The density of crystals that contain gold: a targeted screening

The density of 12 crystals that contain gold is to be calculated with MACE-MPA-0 in MACE, one candidate at a time, until one meets 13.8 g/cm³ within 0.4 g/cm³. The mean atomic mass is already known for every candidate and is listed in the table below.

| candidate | structure | mean atomic mass (u) |
|---|---|---|
| KLi2AuO2 | Ama2 | 47.0 |
| Zr2AuRhSn2 | R3m | 120.0 |
| LaAuO2 | Pnnm | 92.0 |
| Ca2AuAs | Heusler | 88.0 |
| AgAuHg2 | Heusler | 176.5 |
| In2Cu3Au | P-6m2 | 102.9 |
| Mg5Au | R32 | 53.1 |
| FeAu7 | Fm-3m | 179.3 |
| Ag5Au4 | I4/mmm | 147.5 |
| Y3Au2 | P4/mbm | 132.1 |
| AlAuTeSe | P4/nmm | 107.6 |
| In3Au | Immm | 135.4 |

Earlier results for crystals that contain gold show that those with a higher mean atomic mass mostly have a higher density, and this guided the choice of candidates.

Starting with In3Au, the calculated density is 8.9 g/cm³.

This is too low, so a crystal with a higher mean atomic mass comes next: FeAu7, whose mean atomic mass is 179.3 u. It gives 16.9 g/cm³.

A straight line through the last two results puts the target at a mean atomic mass of about 162.3 u. Of the remaining candidates, AgAuHg2 comes closest (176.5 u), and it gives 14.4 g/cm³.

The value exceeds the target, so the next candidate has a lower mean atomic mass. This is Ag5Au4, with 147.5 u, and it gives 13.6 g/cm³.

This crystal therefore meets the target of 13.8 g/cm³, which completes the search after four runs.